This section describes a search: at which biaxial strain in the (001) plane does the density of Hf2Ni3Si4 (Cmce) come to 8.389 g/cm³, within 0.020 g/cm³? The calculations were done with optB88-vdW, using CP2K. For this question the available settings are 0, +1, +2 and +3 %. Intermediate values cannot be run.

At 0 %, the first calculation gives 8.723 g/cm³.

The result so far is too high, and stretching a crystal usually lowers its density. On that basis the search continues with +2 %, which returns 8.502 g/cm³.

The last two points, joined by a straight line, suggest about +3.0 %. We take the nearest available setting, +3 %, which gives 8.393 g/cm³.

With this result inside the tolerance, the search is complete. It took three runs in total.